We had 8 crystals that contain nickel and wanted one with a mean nearest-neighbour distance of 2.47 Å, give or take 0.02 Å. Each candidate took its own PBEsol calculation in GPAW 26.7.0, one after the other. This was the mean atomic mass we already knew for each candidate:

```
candidate,structure,mean atomic mass (u)
Nb2Co3Ni,P6_3/mmc,70
Ni3Si,Cu3Au type,51
Li4NiPdAs4,C2/m,49
CsKNiF6,F-43m,38
NiPt,WC type,127
ScZrNi3Ru3,P-4m2,77
LaFeNi4,P-6m2,72
NiHS2,Cmcm,31
```

We relied on a trend from earlier results for crystals that contain nickel: a higher mean atomic mass mostly came with a larger mean nearest-neighbour distance.

We picked NiHS2 to start with, and it came out at 1.93 Å. To bring the value up, the next pick had a higher mean atomic mass. It was ScZrNi3Ru3, whose mean atomic mass was 77 u, and the result was 2.65 Å. Joining the last two results with a straight line, we put the target at a mean atomic mass of roughly 66 u. We took Nb2Co3Ni, the closest one left at 70 u, and got 2.48 Å. That matched the target of 2.47 Å, and the search ended after three runs.